Finding the pressure at which TiNbGe4 (F222) reaches a target lattice parameter b

Calculations with r2SCAN in GPAW 26.7.0 were used to determine the pressure at which TiNbGe4 (F222) attains a lattice parameter b of 8.50 Å, within 0.02 Å. Only the settings 0, 5, 10 and 20 GPa are accessible in the present set of runs.

Our initial setting of 0 GPa gives 8.67 Å. At this stage the result was too high. It is known that pressure usually shortens the lattice parameters, so 10 GPa was chosen next, giving 8.44 Å. Between 0 GPa and 10 GPa the result crosses the target. At 5 GPa, the next run gives 8.54 Å. Between the adjacent settings 5 GPa and 10 GPa the result passes through the target of 8.50 Å, yet neither falls within the tolerance. 5 GPa gives the nearest value, 8.54 Å. Interpolating linearly, the target would be met at about 7.0 GPa.